Finding the biaxial strain in the (001) plane that gives Hf2Nb2CrN5 (I4/mmm) a set volume per atom

The volume per atom of Hf2Nb2CrN5 (I4/mmm) depends on the biaxial strain in the (001) plane. We look for the setting that gives 11.33 Å³, within 0.04 Å³. Each run uses PET-OMat-S in UPET. Only a fixed set of settings is available: -2.4, -1.2, 0, +1.2 and +2.4 %.

We start at −2.4 %. The result is 10.64 Å³. Here stretching a crystal usually gives it more volume. Our result is too low, so −1.2 % is the sensible next step. It yields 10.80 Å³. Fit a straight line to the last two points. It predicts the target at about +2.8 %. At +2.4 %, the nearest setting, we obtain 11.35 Å³. This is close enough. We end the search here.